To find which of 13 crystals that contain magnesium has an effective electron mass of 0.200 mₑ within 0.020 mₑ, I calculated the candidates one by one using GPAW 26.7.0 at the GLLB-SC level. The crystal structures were relaxed beforehand with a different method, PBE.

For each candidate, the minimum direct gap was already available from earlier calculations. These values are as follows.

```
candidate   structure  minimum direct gap (eV)
MgHgS2            R3m                    1.757
MgZn3SeS3          Pm                    3.347
Li2MgSi2O6        R-3                    7.060
MgSn4Se2S3         Cm                    0.841
Mg3Te2Se         P3m1                    3.776
Ba2MgF6         P-3m1                   10.970
MgCdS2           R-3m                    3.010
MgZn2Cd3S6       P3m1                    2.778
MgBeCd2Te4         Cm                    2.269
MgZnPbS3         Imm2                    2.529
MgZnO2          P-4m2                    4.195
Mg3Te2Se       P6_3mc                    3.858
MgZnCd2Se4        I-4                    2.281
```

Earlier results show a tendency among crystals that contain magnesium: a larger minimum direct gap mostly goes with a larger effective electron mass. This served as a guide for the choice.

I began with MgZnCd2Se4, which gave 0.146 mₑ. With the result too low, a larger minimum direct gap was called for, and MgZn3SeS3 (3.347 eV) came next, giving 0.199 mₑ. With this result inside the tolerance, this crystal is the one sought, found after two runs.